**Crystals of space group Cmcm with a given density**

Target: a density of 3.807 g/cm³ (within 0.300 g/cm³) among 14 crystals of space group Cmcm. Candidates are calculated one at a time with PET-MAD-S 1.6 using UPET 0.3.1. Candidates listed with their known mean atomic mass:

| candidate | mean atomic mass (u) |
|---|---|
| Na9Sn4 | 52.4 |
| Ti3TaZn2Si2 | 63.9 |
| TaBiO4 | 75.7 |
| AuI | 161.9 |
| GaIn3Te4 | 115.6 |
| InCl | 75.1 |
| MgSeO4 | 27.9 |
| SrNiS2O | 45.3 |
| Ta3Ru | 161.0 |
| ReBiO4 | 76.5 |
| GaMo | 82.8 |
| NaMgF3 | 20.9 |
| NaNbO3 | 32.8 |
| SrLi2Nb2O7 | 33.3 |

Among crystals of space group Cmcm, a higher mean atomic mass has mostly gone with a higher density in earlier results. The choice of the next candidate relies on this, within crystals of space group Cmcm only.

A first calculation for AuI yields 9.262 g/cm³. Above target, so a lower mean atomic mass is needed. GaMo, at 82.8 u, gives 9.230 g/cm³. The next candidate, NaMgF3, has a lower mean atomic mass of 20.9 u and gives 3.189 g/cm³. A linear estimate through the last two points gives a mean atomic mass of about 27.2 u, so MgSeO4, at 27.9 u, is next. It yields 3.826 g/cm³. This crystal is the one that was looked for. No further candidates are checked.